**A wanted lattice parameter a for TaNbO4 (Cmmm), reached by changing the pressure**

This search looks for the pressure that gives TaNbO4 (Cmmm) a lattice parameter a of 6.9694 Å, within 0.0040 Å. All runs use PBEsol in VASP. The choice is limited to 0, 2.5, 5 and 10 GPa. Runs at other settings are not possible.

The first run is at 10 GPa. It gives 6.8953 Å. The result is too low. From physics, pressure usually shortens the lattice parameters. That points to 5 GPa as the next setting. 5 GPa gives 6.9317 Å. The last two points on a straight line give about -0.2 GPa for the target. The run goes to 0 GPa, the nearest option, and gives 6.9719 Å. This lies within the tolerance. The search ends.